The objective is to find, among 11 crystals of space group C2, a crystal whose formation energy is -1.3655 eV/atom within 0.0500 eV/atom. Each candidate is calculated separately with PET-OMat-S+D3(BJ) in UPET 0.3.1.

Each candidate is listed below together with its known mean atomic mass.

| candidate | mean atomic mass (u) |
|---|---|
| ZnCdP2S6 | 43.21 |
| In5As3N2 | 82.69 |
| Cd2Sn2AsP3 | 78.76 |
| AlGa2In2P5 | 55.09 |
| Mg2Cd2HgTe5 | 111.20 |
| AlGaCl6 | 38.68 |
| AlGa3Bi2Sb2 | 112.20 |
| In5CuTe8 | 118.46 |
| Mg6TeS5 | 36.14 |
| Hg5Te3Se2 | 154.37 |
| Cu2Ag4AsPSe8 | 81.01 |

Within crystals of space group C2, earlier results show a higher formation energy for most of those with a higher mean atomic mass. This serves as a guide in choosing among the candidates.

A first calculation, for AlGa2In2P5, gives -0.3355 eV/atom.

The result lies above the target, so Mg6TeS5 is taken next because of its lower mean atomic mass of 36.14 u. It gives -1.3683 eV/atom.

This crystal meets the target of -1.3655 eV/atom within the tolerance and is the one sought.